Which of 14 crystals of space group P3m1 has a shear modulus of 21 GPa, within 5 GPa? The shear modulus is calculated with PET-OMat-S in UPET, one candidate at a time. Values of mean nearest-neighbour distance from prior calculations are available for all candidates:

```
candidate    mean nearest-neighbour distance (Å)
Hf3Nb3CN5                                  2.234
Ga2CS                                      2.089
Zn2SeS                                     2.393
CdGePN                                     2.073
CuAuSn2                                    2.690
Ga8Sb7P                                    2.595
ZrCr2MoN4                                  2.123
Ta3VC2                                     2.149
CoAgAu4Sn6                                 2.764
Co2NCl                                     1.937
Al6NiPt3                                   2.505
MgZn3Cd2O6                                 2.026
Al4In2As3P3                                2.470
SiSn2Pb5                                   2.877
```

For crystals of space group P3m1, previous results indicate that the shear modulus is mostly lower where the mean nearest-neighbour distance is larger. Candidates are chosen accordingly. For the first candidate, Ta3VC2, the shear modulus is found to be 105 GPa. Since the result is too high, CuAuSn2 is chosen next for its larger mean nearest-neighbour distance of 2.690 Å. The result is 24 GPa. This crystal is the one sought, and the search ends here.